For CsSnI3 (cubic perovskite), the question is which isotropic strain gives a pressure of 1.1 GPa within 0.1 GPa. Each run is a PBEsol calculation in the unnamed plane-wave code. The answer is limited to the computed settings, which are -3, -2.4, -1.8, -1.2 and -0.6 %.

At -0.6 %, the starting point, the result is 0.3 GPa. So far the value is too low. It is known that compressing the lattice raises the pressure. Accordingly -1.2 % is tried next and yields 0.7 GPa.

A straight line through the last two runs reaches the target at about -1.80 %. The nearest available setting, -1.8 %, gives 1.1 GPa. This is within the tolerance of the target, and the search ends after three runs.